Search across films with (001) faces that contain gold for a given surface energy

Target: a surface energy of 1.59 J/m², within 0.02 J/m², among 14 films with (001) faces that contain gold. Candidates are calculated sequentially with EAM in LAMMPS. The mean nearest-neighbour distance of each candidate is known from earlier calculations and is listed below.

| candidate | crystal structure | film | mean nearest-neighbour distance (Å) |
|---|---|---|---|
| TiAu4(001) | I4/m | 7.9 Å | 2.8157 |
| NiAu(001) | C2/m | 8.6 Å | 2.5818 |
| Au2Pd(001) | I4/mmm | 11.8 Å | 2.7794 |
| Ag2Au3(001) | Immm | 7.2 Å | 2.7866 |
| AgAu4(001) | C2/m | 6.1 Å | 2.7532 |
| Cu3Au2(001) | C2/m | 5.6 Å | 2.5299 |
| Au8Pt(001) | I4/mmm | 6.1 Å | 2.7569 |
| Ag3Au(001) | Pmmn | 14.9 Å | 2.8273 |
| Au(001) | I4/mmm | 7.2 Å | 2.6947 |
| AuPd2(001) | Cmcm | 4.0 Å | 2.6997 |
| Cu5Au(001) | P2/m | 12.8 Å | 2.5537 |
| AgAu6(001) | C2/m | 6.4 Å | 2.7185 |
| Au4Pd(001) | C2/m | 18.0 Å | 2.7878 |
| Ta8Au(001) | I4/mmm | 6.8 Å | 2.7583 |

The search draws on a trend seen in earlier results for films with (001) faces that contain gold, where a larger mean nearest-neighbour distance mostly comes with a lower surface energy. We begin with Au4Pd(001), which gives 1.14 J/m². The result lies below the target. We therefore move to a smaller mean nearest-neighbour distance and try Au(001) (2.6947 Å), which gives 1.60 J/m². This is the crystal the search was looking for, so it ends here.